## Finding the pressure at which Ti2CuAuSi4 (P-4m2) reaches a chosen lattice parameter a

For Ti2CuAuSi4 (P-4m2), the question is what pressure gives a lattice parameter a of 3.56 Å, within 0.01 Å. Runs at different settings were calculated in the unnamed code with r2SCAN. Calculations can only be carried out at the following settings: 0, 5, 10 and 15 GPa.

Starting at 5 GPa, the calculated value is 3.60 Å. At this stage the value is too high. Since pressure usually shortens the lattice parameters, the search moved to 10 GPa, and the calculation there gave 3.57 Å. With this value inside the tolerance, the search is finished.